The aim was a uniaxial stress of 1.7 GPa for NiWO4 (P2/c), within 0.4 GPa, by adjusting the strain along [100] under uniaxial stress. All runs were PBE calculations in VASP 6.6.1. Bear in mind that the only settings available for runs are -2.4, -1.2, +1.2 and +2.4 %.

To begin with I did a run at +2.4 % and got 3.5 GPa. So far the value had come out too high. As more stretching needs more tensile stress, the sensible next step was -1.2 %, and that run gave -1.8 GPa. A linear estimate from the last two points puts the target at roughly +1.2 %, so the next run was at +1.2 %, the closest available setting, giving 1.8 GPa. That falls within the tolerance, so no further runs were needed.